This memo reports a search for the biaxial strain in the (001) plane at which W2Mo2Si7Ge (P4mm) has a volume per atom of 14.182 Å³, to within 0.050 Å³. All runs use r2SCAN in VASP 6.6.1. Only the following settings can be checked: -2.4, -1.2, 0, +1.2 and +2.4 %.

Run 1 was made at 0 % and gave 13.611 Å³. At this stage the value is too low. Given that stretching a crystal usually gives it more volume, +2.4 % is the setting to try. It returns 14.165 Å³. This lies within tolerance of the target of 14.182 Å³, and the search ends after two runs.